Search over thickness of a film with (110) faces for a target net spin moment per atom in MnFeNiPt (P4mm)

We looked for the thickness of a film with (110) faces at which MnFeNiPt (P4mm) has a net spin moment per atom of 1.887 μB, to within 0.004 μB, using PBEsol in the unnamed code. The possible settings were 5.7, 7.6, 9.5 and 11.4 Å, and runs were restricted to these.

We started at 7.6 Å, which gave 1.929 μB. The value was above the target. Since the direction was not yet known, we tried 9.5 Å next and got 1.924 μB. This moved toward the target without reaching it, so we continued to 11.4 Å. The result was 1.885 μB. This was within the tolerance, so the search ended after three runs.

Below, the runs described so far are listed in the order they were carried out.

```
thickness (Å)  net moment per atom (μB)
7.6                               1.929
9.5                               1.924
11.4                              1.885
```